The question taken up next concerns GaAlN2 (P-4m2): which biaxial strain in the (001) plane gives it a band gap of 2.772 eV, to within 0.005 eV? It is settled by calculations with PBEsol in Quantum ESPRESSO. Calculations are available at 0, +0.8, +1.6 and +2.4 % and at no other settings.

We begin at +2.4 %, where the calculation yields 2.708 eV.
Since the first run sat at a limit of the range and undershot, the remaining candidates all lie on one side. Of these, +0.8 % comes next, with a result of 2.769 eV.
Here the result agrees with the target of 2.772 eV to within the tolerance, and the search closes after two runs.